## Target minimum direct gap: a search among crystals of three elements

This memo tracks a search through 14 crystals of three elements for a minimum direct gap of 3.41 eV, within 0.20 eV. Each candidate is run separately with r2SCAN+rVV10 in the unnamed code. For each candidate, the volume per atom from earlier calculations is listed below.

| candidate | structure | volume per atom (Å³) |
|---|---|---|
| HfSnO4 | Cmmm | 12.27 |
| Ru2SiGe | P2_1 | 13.55 |
| PtSnSe4 | Imma | 24.91 |
| LuTaO4 | Pc | 11.98 |
| W4S3O5 | Cm | 14.69 |
| Hf2TiSe6 | P-3m1 | 24.21 |
| CdPbS2 | P3m1 | 29.37 |
| TiAsCl | P3m1 | 21.54 |
| NbAlO4 | Pbcn | 9.98 |
| MoTeS | R3m | 21.45 |
| AlBN2 | Pmm2 | 10.79 |
| HfPt3Se8 | C2/m | 23.07 |
| Al4GaP5 | Imm2 | 20.38 |
| AlB2N3 | Fmm2 | 10.03 |

Within crystals of three elements, the minimum direct gap is mostly smaller when the volume per atom is larger, based on earlier results. We lean on that here. We start with Hf2TiSe6. Its minimum direct gap is 0.38 eV. That is too low, so we move to a crystal with a smaller volume per atom: NbAlO4, at 9.98 Å³. It gives 3.32 eV. So this is the one, and the search ends here.